### A hunt through crystals that contain cadmium for a target density of states near the Fermi level

Out of 11 crystals that contain cadmium, which one comes to a density of states near the Fermi level of 0.371 states/eV per atom, within 0.020 states/eV per atom? We check the candidates one after another with MS2 in GPAW. For the geometry, an earlier relaxation with r2SCAN was used.

What we already know is the mean atomic mass of each crystal:

```json
[
  {"candidate": "Cd2TeSe (P4/mmm)", "mean atomic mass (u)": 107.8},
  {"candidate": "Y2Mg3Cd5 (Amm2)", "mean atomic mass (u)": 81.3},
  {"candidate": "CdSnS2 (P4/mmm)", "mean atomic mass (u)": 73.8},
  {"candidate": "La2Mg3Cd5 (Amm2)", "mean atomic mass (u)": 91.3},
  {"candidate": "ZnCdO2 (P-6m2)", "mean atomic mass (u)": 52.4},
  {"candidate": "YCdAu2 (Heusler)", "mean atomic mass (u)": 148.8},
  {"candidate": "In2CdGeO6 (P-6m2)", "mean atomic mass (u)": 51.1},
  {"candidate": "CdAg (CsCl type)", "mean atomic mass (u)": 110.1},
  {"candidate": "CdPd (P4/mmm)", "mean atomic mass (u)": 109.4},
  {"candidate": "HfIn2CdO6 (P-6m2)", "mean atomic mass (u)": 61.7},
  {"candidate": "CdPt (P4/mmm)", "mean atomic mass (u)": 153.7}
]
```

Earlier results for crystals that contain cadmium offer a useful guide: those with a higher mean atomic mass mostly have a higher density of states near the Fermi level as well.

First up is CdSnS2, and its density of states near the Fermi level is 0.172 states/eV per atom. That is too low, so the next pick has a higher mean atomic mass: CdAg, at 110.1 u. It gives 0.251 states/eV per atom. The result is below the target, so we turn to a crystal with a higher mean atomic mass, namely YCdAu2 (148.8 u), which gives 0.506 states/eV per atom. After three runs, the search comes up empty. Going by the results so far and the rule that guided the search, the crystal we want should have a mean atomic mass between 110.1 u and 148.8 u, yet none of the remaining candidates falls in that window. The closest result was that of CdAg, at 0.251 states/eV per atom.